Matching a target band gap within a set of crystals that contain sulfur

We search 12 crystals that contain sulfur for one with a band gap of 2.739 eV within 0.100 eV, calculating band gap with r2SCAN in GPAW 26.7.0 for one candidate at a time. Previously calculated mean nearest-neighbour distances for all candidates are as follows.

| candidate | structure | mean nearest-neighbour distance (Å) |
|---|---|---|
| Ge2Sb2Te4S | Cm | 2.70 |
| CuInS2 | P3m1 | 2.35 |
| LiSbS2 | P3m1 | 2.52 |
| ZrSiS | P4/nmm | 2.61 |
| Y4As2S3 | P-6m2 | 2.75 |
| MgHg2S3 | P3m1 | 2.51 |
| Mg3ZnS4 | P4/mmm | 2.56 |
| Zn4SeS3 | Pm | 2.34 |
| ZnIn4CdS8 | F-43m | 2.50 |
| CdZnS2 | P4/mmm | 2.64 |
| BaSrSn2S6 | Imm2 | 2.65 |
| ZnS | zinc blende | 2.33 |

Candidates are ordered using a trend found earlier for crystals that contain sulfur, in which a larger mean nearest-neighbour distance mostly goes with a smaller band gap.

For CuInS2, the first candidate, the calculated band gap is 0.000 eV.

The value falls short of the target. ZnS, whose mean nearest-neighbour distance is smaller at 2.33 Å, is calculated next. It gives 2.732 eV.

This is the crystal that was sought, and the search ends.